The goal is to find, among 12 crystals of two elements, a crystal with a density of 3.930 g/cm³. A deviation of 0.200 g/cm³ is accepted. The density of each candidate is computed separately with PBE+D4 in VASP. The known mean atomic mass of each candidate is given in the following table.

```
candidate,mean atomic mass (u)
WCl6 (R-3),56.6
HgTe (zinc blende),164.1
WS2 (R3m),82.7
ZnS (P6_3mc),48.7
Na2S (antifluorite),26.0
TlCl (CsCl type),119.9
LiCl (rock salt),21.2
SnO (rock salt),67.4
NaCl (rock salt),29.2
TiB2 (P6/mmm),23.2
MgS (zinc blende),28.2
In2Au (antifluorite),142.2
```

Among crystals of two elements, a higher mean atomic mass mostly goes with a higher density. The search uses this rule to choose the next candidate. The search begins with SnO, which gives a density of 6.849 g/cm³. Too high, so we move to a lower mean atomic mass. The candidate is LiCl, at 21.2 u. The calculation yields 2.115 g/cm³. The target is estimated at a mean atomic mass of about 38.9 u by a straight line through the last two points, and NaCl, with 29.2 u, is the closest remaining choice. It gives 2.172 g/cm³. Too low, so we move to a higher mean atomic mass. The candidate is WCl6, at 56.6 u. The calculation yields 3.622 g/cm³. After four runs, the screening stops without a suitable crystal. The wanted mean atomic mass should lie between 56.6 u and 67.4 u, given the results and the rule that guided the search. No candidate left to try falls inside this window. The nearest value came from WCl6, with 3.622 g/cm³.